### Target volume per atom of TiMo3Se4S4 (Pmm2) by varying the biaxial strain in the (010) plane

Using VASP and r2SCAN+rVV10, we sought the biaxial strain in the (010) plane at which the volume per atom of TiMo3Se4S4 (Pmm2) comes to 20.20 Å³, with a tolerance of 0.05 Å³. The possible settings are 0, +1, +2 and +3 %, and no others.

Starting at 0 %, we obtain 19.58 Å³.

So far the result is too low, and stretching a crystal usually gives it more volume. The search therefore moves to +2 %, with 20.19 Å³.

That is within tolerance, so no further run is needed. The search took two runs.